At what pressure does the density of Si3Ge5 (P3m1) reach 4.33 g/cm³, to within 0.01 g/cm³? We answer this with calculations using PBEsol in VASP. Only the settings 0, 0.5, 1, 1.5 and 2 GPa are open to calculation, and no values in between can be tried.

Our first calculation is made at 2 GPa. It gives 4.41 g/cm³.

So far the value is too high. Physics gives a clear hint here: pressure raises the density. Following that hint, we move to 1 GPa and obtain 4.36 g/cm³.

A linear estimate from the last two runs puts the target near 0.40 GPa. The nearest setting we can use is 0.5 GPa, and it gives 4.33 g/cm³.

This meets the tolerance, and no further runs are needed.